Target: a longitudinal speed of sound of 3.290 km/s, within 0.090 km/s, among 10 crystals of space group P4mm that contain phosphorus. Each candidate is calculated with PET-MAD-S 1.6 in UPET, one after the other. The following table lists the volume per atom for each candidate, taken from earlier calculations.

| candidate | volume per atom (Å³) |
|---|---|
| Zr2Ge2PCl | 18.4 |
| K2Na2PBr | 30.8 |
| K2Mg2SbP | 28.2 |
| Cs2Na2PBr | 35.1 |
| Na2Mg2SbP | 24.2 |
| Rb2Na2PBr | 32.8 |
| Zr2Ge2PI | 21.6 |
| Rb2Mg2SbP | 30.2 |
| Cs2Mg2SbP | 32.4 |
| Zr2Ge2PBr | 19.0 |

Earlier results for crystals of space group P4mm that contain phosphorus show that those with a larger volume per atom mostly have a lower longitudinal speed of sound. The search uses this to choose the next candidate.

1. First calculated is Na2Mg2SbP. Its longitudinal speed of sound comes out as 3.892 km/s.
2. The result lies above the target. Next is K2Mg2SbP, whose volume per atom of 28.2 Å³ is larger, and the calculation gives 4.460 km/s.
3. Against expectation, K2Mg2SbP moves the result away from the target. Since volume per atom does not account for everything, the search proceeds. With the value too high, Cs2Na2PBr follows, with a larger volume per atom of 35.1 Å³. It yields 2.845 km/s.
4. Drawing a straight line through the last two results places the target near a volume per atom of 33.2 Å³. Next is Rb2Na2PBr (32.8 Å³), which gives 3.241 km/s.

This crystal meets the target of 3.290 km/s, found after four runs.